I search for the thickness of a film with (11-20) faces that gives CdPbTeSe (P3m1) a band gap of 1.6 eV, within 0.1 eV. The runs use PBEsol in VASP. The available runs cover 4.6, 6.9, 9.2 and 11.6 Å, with nothing in between.

At 4.6 Å, the first run comes out at 1.9 eV. The first run was made at an extreme of the available settings, and the value obtained was too high. Only the settings on one side therefore remain, and 9.2 Å is taken next. It gives 1.3 eV.

The target lies between the results at 4.6 Å and 9.2 Å, so I try 6.9 Å, which lies between them. It gives 1.6 eV. This meets the target 1.6 eV within the tolerance, so no further runs are needed.